Among 11 crystals of three elements, we look for one with a Debye temperature of 147 K, within 10 K, calculating each candidate separately with PET-OMat-S in UPET 0.3.1. The known values of the mean atomic mass for all candidates are as follows.

\begin{tabular}{lr}
\hline
candidate & mean atomic mass (u) \\
\hline
TiNi6Si4 (P-6m2) & 46.6 \\
Al2Ni3Cu3 (P-4m2) & 52.6 \\
CaZrC4 (C2/m) & 29.9 \\
TaCrN2 (Imm2) & 65.2 \\
GaBP2 (P3m1) & 35.6 \\
Nb5CN4 (R-3m) & 53.3 \\
ScInN2 (Pmmn) & 46.9 \\
TiGaRu2 (P4/mmm) & 79.9 \\
MnPBr (Pca2\_1) & 55.3 \\
MgZn3Se4 (Cm) & 67.0 \\
ZnIn3Pt2 (R3m) & 133.3 \\
\hline
\end{tabular}

Within crystals of three elements, those with a higher mean atomic mass have mostly shown a lower Debye temperature in earlier results, and this guides the search. Calculating MnPBr first gives a Debye temperature of 357 K. This is too high, so a crystal with a higher mean atomic mass is tried next: MgZn3Se4, whose mean atomic mass is 67.0 u. It gives 258 K. Next comes TiGaRu2, whose mean atomic mass of 79.9 u is closest to the linear estimate of 80.1 u. Its result is 424 K. For TiGaRu2, the result moved away from the target. This shows that the mean atomic mass is not the whole story. The search goes on from here. To bring the value down, the search moves to a higher mean atomic mass. With 133.3 u, ZnIn3Pt2 is chosen, and it gives 147 K. With this result, the search has found its crystal after four runs.